Calculations with PBE, run in VASP 6.6.1, are used here to find the pressure that brings the mean nearest-neighbour distance of HfTi2CN2 (Immm) to 2.1375 Å within 0.0020 Å. Runs are possible at 0, 4, 8, 12 and 16 GPa, and at no other settings.

The first run, at 0 GPa, gives 2.1786 Å.

The result so far is too high, and physics points the way: pressure usually brings the atoms closer together. Moving accordingly to 8 GPa gives 2.1576 Å.

By a linear estimate from the last two runs, the target lies near 15.7 GPa. The run at 16 GPa, the nearest setting available, gives 2.1384 Å.

This lands close enough to the target of 2.1375 Å, and the search stops there.